# Looking for the right effective electron mass among crystals of space group I-4m2

We are looking for a crystal with an effective electron mass of 2.863 mₑ, within 0.060 mₑ, among 14 crystals of space group I-4m2. The effective electron mass of each candidate is calculated with r2SCAN in GPAW 26.7.0, one by one. Earlier calculations already give the band gap of each candidate, as listed below.

```
candidate    band gap (eV)
NbAlSi2O8            3.657
Hf2TiSiO8            4.223
AlB2PN2              1.420
ZnCd2Se3             1.181
Hf2SiSnO8            4.235
Hf2SiGeO8            5.704
AlIn2SbP2            0.832
TaAlSiGeO8           4.297
HfBN2Cl              3.322
HfSiGeSnO8           1.507
Sc2AsPO8             4.926
KScF4                6.485
CsNaPdI2Br4          0.574
AlGa2SbAs2           0.755
```

Earlier results for crystals of space group I-4m2 offer a useful guide: those with a larger band gap mostly have a larger effective electron mass as well.

First up is AlGa2SbAs2, and its effective electron mass is 0.069 mₑ.

The value lies below the target. A crystal with a larger band gap should help, so KScF4 (6.485 eV) is next, giving 2.846 mₑ.

This crystal fits the target of 2.863 mₑ, and the search ends here.